The aim is to find the biaxial strain in the (010) plane at which WMo (Cmmm) has a maximum zone-centre phonon frequency without LO shift of 229.65 cm⁻¹ to within 1.00 cm⁻¹. Each run is a PBE calculation in VASP. Calculations are available only at -2, -1, 0, +1 and +2 %.

We start at 0 % and obtain 242.05 cm⁻¹. The value is too high, but a single point gives no direction. At +1 % the result is 235.47 cm⁻¹. By a linear estimate, the target lies at about +1.9 %. The next run uses +2 %, the nearest available, and gives 229.16 cm⁻¹. That matches the target of 229.65 cm⁻¹ within the tolerance, and the search stops here.